We look for the pressure that brings the band gap of Hf2SnO6 (P-3m1) to 2.82 eV, within 0.02 eV, using PBEsol calculations in ABINIT 10.8.3. We can compute the crystal only at 0, 2.5, 5, 7.5 and 10 GPa.

At 0 GPa, the calculation returns 2.61 eV. No setting lies past the first one, and that first run gives a value that is too low. The search therefore turns to the remaining side and tries 2.5 GPa, which produces 2.71 eV. Fitting a straight line to the last two runs, we expect the target at about 5.2 GPa. The run at 5 GPa, the nearest setting, returns 2.81 eV. That is within the tolerance, so the search stops here.